Pressure as a control on the effective hole mass of Al3B4N7 (Cm)

We ask at which pressure the effective hole mass of Al3B4N7 (Cm) reaches 1.322 mₑ, within 0.020 mₑ, and answer with GLLB-SC calculations in GPAW 26.7.0. All structures here are relaxed beforehand with r2SCAN+rVV10. Runs are available at 0, 2, 4, 6 and 8 GPa and at no other setting, so the answer must be one of these.

The first run, at 0 GPa, gives 1.682 mₑ. Our first choice is the setting at one end of the range, and the result is too high. Only one side is left to search. We continue with 2 GPa, which gives 1.529 mₑ. The last two runs, joined by a straight line, put the target at about 4.7 GPa. We take 4 GPa as the nearest setting and find 1.330 mₑ. That value lies close enough to the target, 1.322 mₑ, and we stop after three runs.